## WMoO6 (I4/mmm): solving for the pressure that yields a given density

This search looks for the pressure that brings the density of WMoO6 (I4/mmm) to 5.91 g/cm³ within 0.01 g/cm³, using SIESTA 5.4.2 with LDA. Calculations are possible at 0, 2.5, 5 and 7.5 GPa, and at no other settings.

To begin, we calculate at 0 GPa. The result is 5.80 g/cm³.

So far the value is too low, and pressure raises the density. That points to 5 GPa as the next setting, and it gives 5.91 g/cm³.

The result falls within the tolerance, which completes the search.